Target band gap: a search among crystals that contain antimony

The task is to find a crystal with a band gap of 0.358 eV, within 0.040 eV, among 8 crystals that contain antimony. Calculations run one by one with revPBE in GPAW 26.7.0. The input structures had been relaxed with PBEsol first.

Candidates and their known mean atomic mass:

```
candidate  structure  mean atomic mass (u)
GaCdSbS4         I-4                 61.73
CsSbF6           R-3                 46.08
AlTlSb2        P-4m2                118.72
AlGaSbN         Pmm2                 58.12
AlGaSbAs        Pmm2                 73.35
GaAlSb2         P3m1                 85.06
AlGaSbP         Pmm2                 62.36
Al2SbP          P3m1                 51.67
```

Earlier results for crystals that contain antimony show a trend. Those with a higher mean atomic mass mostly have a smaller band gap. This guides the choice of the next candidate. Starting candidate: AlGaSbN, with 0.000 eV. Too low. So the next pick has a lower mean atomic mass. Al2SbP, with 51.67 u, gives 0.354 eV. This is the crystal the search was for. The search ends.